Pressure as a handle on the band gap of BaSrTi2O6 (Pm)

I looked for the pressure that brings the band gap of BaSrTi2O6 (Pm) to 2.099 eV, within 0.010 eV, using PBE in FLEUR. Only 0, 2, 4 and 6 GPa are available as settings for the runs, so intermediate values can't be checked directly.

At 0 GPa, the first calculation comes out at 2.220 eV. Since the first run used an extreme setting and its value was too high, the search can only move one way from there. The next run, with 4 GPa, gave 2.067 eV. Between 0 GPa and 4 GPa the value crosses the target, so 2 GPa is next. It comes out at 2.133 eV. The target of 2.099 eV falls between the results for 2 GPa and 4 GPa, two neighbouring settings, yet neither one is close enough. 4 GPa comes nearest at 2.067 eV. Interpolating linearly between them puts the target at roughly 3.0 GPa.